For NaBr (rock salt), which pressure brings the band gap to 4.232 eV, within 0.030 eV? We calculate it with PBE, using CP2K 2026.2. The available runs are at 0, 1.5, 3 and 6 GPa only.

We start at 3 GPa and get 4.392 eV. Too high, and with a single point the direction is unclear. A second run at 6 GPa gives 4.660 eV.

From the last two runs, a straight line gives about 1.2 GPa. Closest available is 1.5 GPa, which gives 4.237 eV. That is inside the tolerance. No further runs are needed.